Among 11 crystals that contain carbon, a crystal with a volume per atom of 14.9 Å³, within 0.9 Å³, is sought. Calculations with PBE in VASP are carried out for one candidate after another. The following table gives the known mean atomic mass of each candidate.

```
candidate  structure  mean atomic mass (u)
MoC4           Pm-3m                    29
Hf2C          P4/mmm                   123
HfC4          I4/mmm                    45
Ca2ScC      P4_2/mmc                    34
Si2C3             P1                    18
PC3            Pm-3n                    17
Be4Ga2C         C2/m                    27
Si6C           Fm-3m                    26
Ba2C            P6mm                    96
LiSiC           Cmcm                    16
Zr3C2N        P6/mmm                    52
```

In the earlier results for crystals that contain carbon, the volume per atom was mostly larger for crystals whose mean atomic mass is higher. This trend guided the order in which candidates were examined. First, Si2C3 is calculated, giving a volume per atom of 13.6 Å³. The last value lies below the target. Moving to a higher mean atomic mass, Si6C (26 u) is calculated, and 14.1 Å³ is obtained. The target 14.9 Å³ is thereby met, so this crystal was taken as the one looked for.